The question is at which biaxial strain in the (10-10) plane the mean nearest-neighbour distance of Al5GaN6 (P31m) reaches 1.908 Å, within 0.001 Å. We answer it with PBEsol calculations in VASP. Only 0, +1, +2 and +3 % are possible settings for a run here.

We start at 0 % and get 1.895 Å. The current value is too low, and stretching a crystal usually moves its atoms apart. So the next run uses +2 %. The result is 1.908 Å. That is inside the tolerance. No further runs are needed.